To find a crystal among 10 crystals that contain copper with a minimum optical phonon frequency of 32.3 cm⁻¹, within 3.0 cm⁻¹, the candidates were calculated one by one with MACE-MPA-0, using MACE.

For each candidate, the bulk modulus from earlier calculations is collected in the table below.

| candidate | structure | bulk modulus (GPa) |
|---|---|---|
| InCu2Sb | Pmma | 68.97 |
| MnCoCuPd | Pmm2 | 145.72 |
| GaInCu2O4 | P2/m | 128.73 |
| Cu3Pd3Sn2 | P-6m2 | 113.75 |
| MgCu2SiS4 | P-3m1 | 45.65 |
| GaCd2CuTe4 | Cm | 37.78 |
| Al5Cu | C2/m | 83.46 |
| Cu3Se2S | Cmcm | 67.51 |
| YInCu2O4 | P-3m1 | 112.80 |
| Al8CoCu2Pt | C222 | 131.12 |

In selecting candidates, I relied on the trend found earlier for crystals that contain copper: those with a higher bulk modulus mostly showed a higher minimum optical phonon frequency.

Starting with GaInCu2O4, the minimum optical phonon frequency was found to be 78.9 cm⁻¹. As the result lay above the target, InCu2Sb was taken next for its lower bulk modulus of 68.97 GPa, and it gave 31.9 cm⁻¹. This crystal therefore matched the target of 32.3 cm⁻¹, and the search was complete after two runs.